Problem: at which biaxial strain in the (001) plane does the mean nearest-neighbour distance of Hg2TeS (P-4m2) reach 2.6694 Å, within 0.0006 Å? We answer this with r2SCAN calculations in the unnamed plane-wave code. Calculations are available only at the following settings: -1, -0.5, 0, +0.5 and +1 %.

To start, we try 0 %, which gives 2.6629 Å.

Physics tells us that stretching a crystal usually moves its atoms apart. With the current value too low, the search moves to +1 %, which gives 2.6690 Å. Here the result meets the target within the tolerance, and the search is complete after two runs.